Target: transverse strain of ZnGeN2 (R3m) equal to -0.43 %, within 0.04 %. The strain along [0001] under uniaxial stress needed is found from PET-OMAD-S+D3(BJ) calculations in UPET 0.3.1. Only the settings -2, -1, +1 and +2 % are available for calculation.

Run 1, at -2 %: 0.47 %. The value so far is too high. Since a crystal that is stretched in one direction usually shrinks across it, the next setting was taken on the side this indicates: +1 %, which gave -0.21 %.

The linear estimate is about +2.0 %. Nearest setting: +2 %. Result: -0.41 %. The value is within the tolerance, and the search was stopped here, after three runs.